A search is made among 14 crystals that contain gallium for a minimum direct gap of 2.8 eV, within 0.1 eV. One candidate at a time is calculated, with G0W0@PBE in VASP. A separate PBE+D3(BJ) relaxation preceded these calculations. Each candidate's mean atomic mass is known from the start. The values are as follows.

| candidate | structure | mean atomic mass (u) |
|---|---|---|
| Ga2SeS | P3m1 | 62.62 |
| GaInS2 | Pm | 62.17 |
| Ga2TeSe | P-3m1 | 86.50 |
| GaN | zinc blende | 41.87 |
| Ga4Te3S | P3m1 | 86.72 |
| GaB3PN3 | P3m1 | 21.89 |
| GaInS2 | R3m | 62.17 |
| GaInSe2 | P-3m1 | 85.62 |
| ScGaO3 | P3m1 | 32.54 |
| GaInS2 | P-3m1 | 62.17 |
| Ga4Se3S | R3m | 68.48 |
| GaInSeS | P-6m2 | 73.89 |
| GaInSe2 | R3m | 85.62 |
| LiGaBr4 | Cmmm | 66.05 |

The choice was guided by earlier results for crystals that contain gallium: where the mean atomic mass is higher, the minimum direct gap is mostly smaller. A first calculation, for GaInS2 (Pm), gives 1.9 eV. To bring the result up, ScGaO3 is calculated next, with a lower mean atomic mass of 32.54 u. It gives 3.2 eV. A straight line through the last two points meets the target at a mean atomic mass of about 41.66 u. GaN is taken as nearest, at 41.87 u, and gives 2.8 eV. The crystal sought has been found.